The aim is to find, among 11 crystals that contain potassium, one whose formation energy is -0.631 eV/atom to within 0.100 eV/atom. Each candidate is calculated in turn with r2SCAN, using VASP. The table below lists the mean nearest-neighbour distance for each candidate, taken from earlier calculations.

\begin{tabular}{lr}
\hline
candidate & mean nearest-neighbour distance (Å) \\
\hline
CsKPbH6O6 (R3) & 1.31 \\
KNa5Sb2 (P3m1) & 3.16 \\
K3Ta2NbB2O12 (Amm2) & 1.84 \\
KSrNbSbO6 (F-43m) & 2.18 \\
K6TaNbSe8 (R3) & 2.75 \\
K3Sr (Cu3Au type) & 4.64 \\
K2NaAlF6 (Fm-3m) & 2.06 \\
KCrS2 (R-3m) & 2.62 \\
KAgF3 (cubic perovskite) & 2.34 \\
K4I3Cl (Pm-3m) & 3.47 \\
K2Pb3Bi (R-3m) & 3.50 \\
\hline
\end{tabular}

For crystals that contain potassium, earlier calculations suggest that the mean nearest-neighbour distance and the formation energy tend to rise together: a larger mean nearest-neighbour distance mostly means a higher formation energy. That guides which candidate to try.

To start, we calculate KAgF3 and get -2.061 eV/atom.

Below the target. K2Pb3Bi has a larger mean nearest-neighbour distance, 3.50 Å, and gives -0.319 eV/atom.

From a straight line through the last two results, the target lies at a mean nearest-neighbour distance of about 3.29 Å. The best match left is KNa5Sb2, with 3.16 Å, and it gives -0.563 eV/atom.

With that, the crystal we were after is found, after three runs.